Screening crystals of space group I4mm for a particular phonon-limited resistivity at 300 K

Here, 10 crystals of space group I4mm are candidates for a phonon-limited resistivity at 300 K of 17.0 μΩ cm, with a tolerance of 0.8 μΩ cm. Their phonon-limited resistivities at 300 K are calculated singly with PBEsol, run in the unnamed plane-wave code, until one fits. Each candidate's Drude plasma energy is known from earlier work of this kind and is shown in the following table.

```
candidate  Drude plasma energy (eV)
SrPdGe3                         5.2
TiAlIr                          3.3
ZrHfTiN3                        7.0
TiAlAg                          3.7
TiAlCu                          3.8
CaIrSi3                         4.4
LaGa3Pt                         4.5
SnSb                            7.1
SnP                             7.5
SnAs                            7.2
```

In crystals of space group I4mm, as earlier calculations show, a higher Drude plasma energy mostly coincides with a lower phonon-limited resistivity at 300 K. The search takes this tendency as its guide.

The first candidate is SnAs, whose phonon-limited resistivity at 300 K comes out as 9.7 μΩ cm.

With the value below the target, ZrHfTiN3 is chosen for its lower Drude plasma energy of 7.0 eV. Its result is 24.2 μΩ cm.

With the value above the target, SnSb is chosen for its higher Drude plasma energy of 7.1 eV. Its result is 11.6 μΩ cm.

The results gathered so far, read alongside the guiding rule, place the Drude plasma energy of the sought crystal somewhere between 7.0 eV and 7.1 eV. No untested candidate sits within those bounds, and so the search ends here. The closest value came from SnSb, with 11.6 μΩ cm.